The mean nearest-neighbour distance of MgIn2 (I4/mmm) depends on the strain along [110] under uniaxial stress. Target: 3.0904 Å, tolerance 0.0030 Å. Each run is a PBEsol calculation in VASP. The calculations cover 0, +1.5, +3 and +4.5 %. No other settings are available.

The first run is at 0 %. It gives 3.1481 Å. Run one was made at an extreme setting and came out too high. That leaves settings on one side only. +3 % is next, with a result of 3.1067 Å.

A straight line through the last two runs reaches the target at about +4.2 %. The nearest available setting is +4.5 %. It gives 3.0919 Å. This falls within the tolerance, and the search is done.